# Finding the biaxial strain in the (0001) plane that gives Ti2CS (P6_3/mmc) a chosen strain normal to the plane

Our question: at what biaxial strain in the (0001) plane does the strain normal to the plane of Ti2CS (P6_3/mmc) reach 0.696 %, within 0.100 %? We answer it with PET-OMat-S calculations in UPET 0.3.1. The answer must come from the settings we can actually run. Those are -2, -1, +1 and +2 %, and only those.

We begin with a run at +1 %. It returns -0.574 %. We are too low at the moment. Recall that a crystal that is stretched in a plane usually gets thinner across it. This points us to -1 %, which gives 0.644 %. That is within the tolerance, so the search ends.